# In search of the right biaxial strain in the (0001) plane: the density of HfSeS (P3m1)

The aim here is to find the biaxial strain in the (0001) plane at which HfSeS (P3m1) attains a density of 7.018 g/cm³, to within 0.020 g/cm³. The answer comes from calculations with PBE+D3(BJ), run in VASP. Within this study, a crystal can be computed at -1.5, 0, +1.5 and +3 % only.

Starting at +1.5 % gives a value of 6.844 g/cm³. It is well established that stretching a crystal usually lowers its density. As the current result was too low, the setting -1.5 % was the sensible next choice, and it returned 7.182 g/cm³. A straight line through the last two runs reaches the target at about 0.0 %. The nearest available setting is 0 %, which gives 7.008 g/cm³. The result falls within the tolerance, which concludes the search.